We seek the strain along [111] under uniaxial stress at which In (bcc) has a transverse strain of -0.422 %, within 0.090 %. The answer comes from PBE calculations in GPAW 26.7.0. The calculations can be done at -2, -1, +1 and +2 % only.

At -2 %, the first run yields 0.833 %.

A value that is too high calls for a change of setting. Since a crystal that is stretched in one direction usually shrinks across it, the change went toward -1 %. This gave 0.393 %.

By a linear estimate from the last two runs, the target lies near +0.9 %. The closest setting is +1 %. Its result is -0.384 %.

The search ends here. The setting +1 % gives -0.384 %, which meets the target.

The runs are collected below in the order in which they were done.

| strain (%) | transverse strain (%) |
|---|---|
| -2 | 0.833 |
| -1 | 0.393 |
| 1 | -0.384 |